# A search for volume per atom among crystals that contain selenium

The aim is to find, among 11 crystals that contain selenium, one with a volume per atom of 26.44 Å³, give or take 0.30 Å³. Candidates are calculated one by one with r2SCAN in VASP. The table below gives the known mean atomic mass of each candidate.

```
candidate          mean atomic mass (u)
In5CuSe4S4 (Cmm2)                 77.27
Cd4Te3Se (Cm)                    113.93
Pb3Te2Se (I4/mmm)                159.30
Zn5PbSe3S3 (Cm)                   72.27
Ge2SnTe2Se (Cm)                   99.69
Cs2Pd3Se4 (Fmmm)                 100.11
TlCuSe2 (P-4m2)                  106.47
Pb8Se5S3 (Pm)                    134.29
Ca2SeS (P4/mmm)                   47.80
BaAu2Se2 (I4/mmm)                137.84
Zn4PbTe4Se (R3m)                 105.81
```

In earlier results for crystals that contain selenium, a larger volume per atom mostly came with a higher mean atomic mass, so the mean atomic mass serves as a guide.

First up is Ge2SnTe2Se, which gives 28.33 Å³.

That is too high, so a crystal with a lower mean atomic mass is next: In5CuSe4S4, whose mean atomic mass is 77.27 u. It gives 26.55 Å³.

This crystal fits the target, and the search ends here.